We search 15 films that contain mercury for an ionisation energy of 6.3 eV, within 0.1 eV, with one r2SCAN calculation in GPAW 26.7.0 per candidate. From earlier calculations, the candidates have the following band gaps.

```json
[
  {"candidate": "HgZnTe2(11-20)", "crystal structure": "R3m", "film": "6.7 Å", "band gap (eV)": 1.45},
  {"candidate": "ZnCdHgTe3(11-20)", "crystal structure": "P3m1", "film": "9.0 Å", "band gap (eV)": 1.57},
  {"candidate": "HgSe(110)", "crystal structure": "zinc blende", "film": "17.4 Å", "band gap (eV)": 0.37},
  {"candidate": "Zn2HgTe3(11-20)", "crystal structure": "P3m1", "film": "6.6 Å", "band gap (eV)": 1.72},
  {"candidate": "Mg3HgSe2S2(11-20)", "crystal structure": "P3m1", "film": "4.1 Å", "band gap (eV)": 2.99},
  {"candidate": "MgCdHgTe3(010)", "crystal structure": "Imm2", "film": "9.2 Å", "band gap (eV)": 1.70},
  {"candidate": "HgP4(010)", "crystal structure": "P2_1/c", "film": "13.0 Å", "band gap (eV)": 0.69},
  {"candidate": "ZnHgSeS(11-20)", "crystal structure": "P3m1", "film": "8.1 Å", "band gap (eV)": 1.78},
  {"candidate": "ZnHgTeSe(11-20)", "crystal structure": "P3m1", "film": "8.6 Å", "band gap (eV)": 1.47},
  {"candidate": "MgHgTe2(11-20)", "crystal structure": "R3m", "film": "9.2 Å", "band gap (eV)": 1.70},
  {"candidate": "ZnHgSe2(11-20)", "crystal structure": "P3m1", "film": "8.3 Å", "band gap (eV)": 1.60},
  {"candidate": "ZnHg2Te3(010)", "crystal structure": "Imm2", "film": "6.7 Å", "band gap (eV)": 1.34},
  {"candidate": "K4HgP2(11-20)", "crystal structure": "R-3m", "film": "8.4 Å", "band gap (eV)": 0.64},
  {"candidate": "ZnBeHgTe3(010)", "crystal structure": "Cm", "film": "6.4 Å", "band gap (eV)": 1.87},
  {"candidate": "HgPbS2(11-20)", "crystal structure": "R3m", "film": "8.2 Å", "band gap (eV)": 1.70}
]
```

The choice uses the trend found earlier for films that contain mercury: a larger band gap mostly comes with a higher ionisation energy.

K4HgP2(11-20) comes first and gives 2.8 eV. Being too low, the result calls for a larger band gap. ZnBeHgTe3(010), with 1.87 eV, gives 5.4 eV. This is too low, so a crystal with a larger band gap follows: Mg3HgSe2S2(11-20) (2.99 eV), which gives 6.3 eV. The search therefore ends here, with this crystal as the one sought.